The target was a volume per atom of 25.09 Å³, within 1.00 Å³, and the candidates were 15 crystals of space group R-3m. I calculated them one at a time with PBE in the unnamed code.

Here is the mean atomic mass for each candidate, which was known beforehand.

```
candidate	mean atomic mass (u)
NaAg2I3	103.24
Na2Al2O	23.19
SrCaTe2	95.72
Sn2TeSe	111.00
Sn3P2	83.62
AlGa2Sb3	88.62
Rb2H3	34.79
SiC2	17.37
Al2Ga3Sb3	78.55
In3As	104.85
Cr	52.00
Bi	208.98
Cd3Br2	99.41
Sc	44.96
Si2B3	17.72
```

For crystals of space group R-3m, a higher mean atomic mass had mostly gone with a larger volume per atom in earlier results. I chose candidates with that in mind.

1. I started with SiC2, which gave 8.95 Å³.
2. That was too low, so I took a crystal with a higher mean atomic mass next: Sn3P2, with a mean atomic mass of 83.62 u. It gave 24.47 Å³.

That was within the tolerance of the target, so this crystal was the one I was looking for.